Using VASP 6.6.1 with PBEsol, we calculate the formation energy of one candidate at a time until one of the 8 crystals of four elements comes within 0.10 eV/atom of -2.84 eV/atom. For each candidate, the volume per atom is known from previous calculations. We list these values first.

```
candidate            volume per atom (Å³)
Mg6TeSeS4 (P3m1)                    24.70
La2AlBiO6 (Fm-3m)                   13.57
GaIn2SbAs2 (I-4m2)                  28.29
LaAl2BiO6 (P4/nbm)                  10.73
Sr2NbGaO6 (P4/mmm)                  12.39
GaIn2SbAs2 (Cm)                     28.25
Tl2Bi2TeSe3 (Cm)                    29.97
Rb2ScAgCl6 (P4/mmm)                 27.19
```

Earlier results for crystals of four elements suggest a trend: a larger volume per atom usually comes with a higher formation energy. The choice of candidates follows this trend.

1. Our first calculation is for GaIn2SbAs2 (I-4m2), with a result of -0.15 eV/atom.
2. That is too high, so we turn to a crystal with a smaller volume per atom: Sr2NbGaO6, with 12.39 Å³. It gives -2.79 eV/atom.

So this crystal fits the target within the tolerance, and we stop here.